Among 10 sheets that contain tellurium, one was sought with an electron affinity of 4.060 eV, within 0.060 eV. The PBEsol calculations, run in GPAW, took one candidate at a time. The structures used here had first been relaxed with PBE. Previous calculations supplied the starting point, namely the band gap of each candidate, listed here.

| candidate | band gap (eV) |
|---|---|
| In6TeSe3S2 | 1.349 |
| Bi2As2TeSe3S2 | 0.269 |
| Sc2SnTe4 | 0.596 |
| BiSbTe3 | 0.715 |
| BiSbTeSe2 | 0.768 |
| Ge4Te3S | 0.907 |
| Sc2Te3 | 0.603 |
| Ge2SnSb6Te12 | 0.677 |
| Ge4TeS3 | 1.146 |
| BiAsTeSe2 | 0.618 |

The choice of candidates drew on a pattern seen earlier in sheets that contain tellurium: where the band gap was larger, the electron affinity was mostly smaller. The first candidate was BiAsTeSe2, with an electron affinity of 5.030 eV. With the result too high, the next pick was Ge4TeS3, whose band gap was larger at 1.146 eV. It gave 3.419 eV. Joining the last two results with a straight line suggested a band gap near 0.936 eV. Ge4Te3S, at 0.907 eV, was the nearest remaining choice and gave 3.525 eV. With the result too low, the next pick was Ge2SnSb6Te12, whose band gap was smaller at 0.677 eV. It gave 4.101 eV. The match was close enough to 4.060 eV, and the search among the crystals ended with this one.